To settle which pressure yields a width of the top valence band of 0.85 eV for RbCl (rock salt), within 0.10 eV, a series of r2SCAN calculations was run in the unnamed plane-wave code. Runs are available at -2, -1, 0, 3, 7, 15, 30, 50, 75 and 100 GPa and at no other settings.

To begin with, a run at 100 GPa gives 3.83 eV. The search began at the edge of the range, where the result turned out too high. That narrowed the options to settings on one side only, and the following run, with 75 GPa, gives 3.06 eV.

Fitting a straight line to the last two points puts the target near 3.2 GPa. At 3 GPa, the nearest setting available, the result is 0.44 eV. A straight line through the last two runs reaches the target at about 14.3 GPa. The nearest available setting is 15 GPa, which gives 0.83 eV. That is within the tolerance, so the search ends there, after four runs.